## Finding the biaxial strain in the (10-10) plane that gives YB2 (P6/mmm) a target density

Goal: the biaxial strain in the (10-10) plane at which YB2 (P6/mmm) has a density of 5.091 g/cm³, within 0.010 g/cm³. Calculations with PET-MAD-S 1.6 in UPET. Settings other than -1.5, -0.75, 0, +0.75 and +1.5 % cannot be run.

Run 1, at 0 %, gives 5.000 g/cm³. Because stretching a crystal usually lowers its density and the current value is too low, -0.75 % is tried next. It gives 5.062 g/cm³. The step went the right way but not far enough. -1.5 % gives 5.127 g/cm³. Between -1.5 % and -0.75 % the result crosses the target of 5.091 g/cm³, but both miss the tolerance, and there is no setting between them. Best result: 5.062 g/cm³, for -0.75 %. A straight line between the two reaches the target near -1.08 %.